### Search among crystals of three elements for a prescribed density

The search concerns which of 14 crystals of three elements has a density of 4.086 g/cm³ to within 0.400 g/cm³. Candidates are evaluated one by one using mBEEF in VASP 6.6.1.

For every candidate, the mean atomic mass is already available and is listed below.

```
candidate  structure  mean atomic mass (u)
Ga2TeSe2      I4_1md                 85.00
HfTi5Sn4        P4/m                 89.27
InAu6Sb         Pmm2                177.30
Ta2AlRu3      P4/mmm                115.35
Ca4ClF7           Pm                 27.40
TiNi4Ge3       Im-3m                 62.57
Mg3FeO4        Pm-3m                 24.09
Al3NiCu2      P4/mmm                 44.46
Mg2Sc6O        Fm-3m                 37.15
Ta3NbMo4      P4/mmm                127.44
LaYSe3          Pnma                 92.95
Ca2SeS         P-4m2                 47.80
InAsF6           R-3                 37.97
TiNbN2        P4/mmm                 42.20
```

Earlier results for crystals of three elements show that a higher mean atomic mass mostly goes with a higher density, and this trend is used to guide the choice of candidates.

1. Ca4ClF7 is calculated first and gives 2.829 g/cm³.
2. As the result is too low, TiNbN2 is calculated next, its mean atomic mass of 42.20 u being higher. It yields 6.974 g/cm³.
3. From a straight line through the two most recent results, a mean atomic mass of about 31.89 u is expected to meet the target. Mg2Sc6O (37.15 u) comes closest among those left and gives 2.914 g/cm³.
4. Since this result is too low, a crystal with a higher mean atomic mass is selected next: InAsF6, with 37.97 u, which gives 3.970 g/cm³.

With this value, the target of 4.086 g/cm³ is reached, and this crystal was taken as the answer after four runs.